**Screening films with (11-20) faces for a target surface energy**

Problem: which of 17 films with (11-20) faces has a surface energy of 2.232 J/m², within 0.100 J/m²? The surface energy is calculated for one candidate at a time with PET-OMat-S+D3(BJ) in UPET 0.3.1. Here are the candidates together with their mean nearest-neighbour distance, taken from earlier calculations.

```
candidate          crystal structure    film  mean nearest-neighbour distance (Å)
AgBiS2(11-20)                   R-3m   4.1 Å                               2.4146
GaP(11-20)                  wurtzite   3.8 Å                               2.3062
Sc3AlN4(11-20)                  R-3m   7.8 Å                               2.0733
CdHgSeS(11-20)                   R3m   6.4 Å                               2.5429
Cd3TeSeS(11-20)                 P3m1   8.7 Å                               2.5964
LaLuO3(11-20)                   P3m1   7.5 Å                               2.1760
GaInBiAs(11-20)                  R3m   6.7 Å                               2.5870
Gd2O3(11-20)                   P-3m1   5.6 Å                               2.2208
Be2CdHgS4(11-20)                P3m1   5.6 Å                               2.2116
MgZnSe2(11-20)                  P3m1   6.1 Å                               2.4505
Ga3AsP2(11-20)                  P3m1   5.8 Å                               2.3677
Zn3CdSe2S2(11-20)               P3m1  10.0 Å                               2.3821
ZrRuN2(11-20)                   R-3m   6.6 Å                               2.1094
ScGaInN3(11-20)                 P3m1   9.5 Å                               2.0654
ZnBeTeS(11-20)                   R3m   7.8 Å                               2.2386
Al2PN(11-20)                     R3m   3.4 Å                               1.9323
GaAlN2(11-20)                   P3m1   6.3 Å                               1.8490
```

Since earlier results for films with (11-20) faces show that a larger mean nearest-neighbour distance mostly comes with a lower surface energy, the mean nearest-neighbour distance serves as a guide.

A first calculation on LaLuO3(11-20) returns 1.283 J/m². As the value falls short of the target, the next candidate should have a smaller mean nearest-neighbour distance. This is ScGaInN3(11-20), at 2.0654 Å, which gives 2.177 J/m². Since this crystal meets the target, the search is complete after two runs.